## Searching among crystals that contain tantalum for a target density of states near the Fermi level

Among 15 crystals that contain tantalum, the aim is to find one with a density of states near the Fermi level of 0.247 states/eV per atom, within 0.040 states/eV per atom, calculating one candidate at a time with PBE in VASP 6.6.1. Listed in the following table is the mean nearest-neighbour distance of each candidate, as obtained in earlier calculations.

| candidate | structure | mean nearest-neighbour distance (Å) |
|---|---|---|
| TaNb3P4 | Pm | 2.45 |
| Sc3Ta3Cd2 | P-4m2 | 2.99 |
| TaSi4C5 | P3m1 | 1.92 |
| TaCr2CN2 | Amm2 | 2.09 |
| ZrTaGe2 | Pmmm | 2.71 |
| Ta3Ag | Cu3Au type | 2.94 |
| ZrTa4C5 | R-3m | 2.25 |
| TiTaSi4 | Amm2 | 2.52 |
| ZrTaC2 | P-4m2 | 2.12 |
| ZrTa2 | cubic Laves | 2.95 |
| Ta5NbPtIr | Pmm2 | 2.65 |
| TiTaCo2 | Pmm2 | 2.52 |
| KTaS3 | cubic perovskite | 2.63 |
| TaFePb2Se6 | Fm-3m | 2.70 |
| ZrTaSi2 | Pmmn | 2.64 |

As earlier results for crystals that contain tantalum show, those with a larger mean nearest-neighbour distance tend to have a higher density of states near the Fermi level, which serves as a guide in choosing candidates.

A first calculation for TaCr2CN2 yields 0.423 states/eV per atom. The result is too high, so the next candidate should have a smaller mean nearest-neighbour distance: TaSi4C5, at 1.92 Å, which gives 0.265 states/eV per atom. Here the tolerance is met, and this crystal is the one that was looked for.